# Adjusting share of Sn replaced by Ge to reach a chosen formation energy in MgSn5O6 (Pmm2)

This workflow looks for the share of Sn replaced by Ge that brings the formation energy of MgSn5O6 (Pmm2) to −1.4777 eV/atom, allowing a deviation of 0.0080 eV/atom, and answers the question with r2SCAN+rVV10 calculations in VASP. No runs can be made between the listed settings, which are 0, 20, 60, 80 and 100 %.

The first run, at 20 %, gives −1.5741 eV/atom. This is too low, and a single run does not show which way the setting should move, so a second run follows at 0 %. It gives −1.6252 eV/atom. Following a straight line through the previous two runs, the target should lie near 58 %. The nearest setting that can be used is 60 %, and it yields −1.4725 eV/atom. The value is close enough to the target, and the workflow ends the search at this point.